The aim is to find the strain along [0001] under uniaxial stress at which the density of Ta3SiB2 (P-3m1) comes to 11.84 g/cm³, within 0.01 g/cm³. Calculations with PET-OMat-S in UPET are used for this. Calculations are possible at 0, +0.8, +1.6 and +2.4 % and at no other settings.

At 0 %, the first calculation yields 11.93 g/cm³. The value obtained is too high. Physically, stretching a crystal usually lowers its density. The search accordingly proceeds to +1.6 %, with a result of 11.87 g/cm³.

A straight line through the last two runs reaches the target at about +2.40 %. The nearest setting available is +2.4 %, which gives 11.84 g/cm³. The result lies within the tolerance of the target value, so the search is complete after three runs.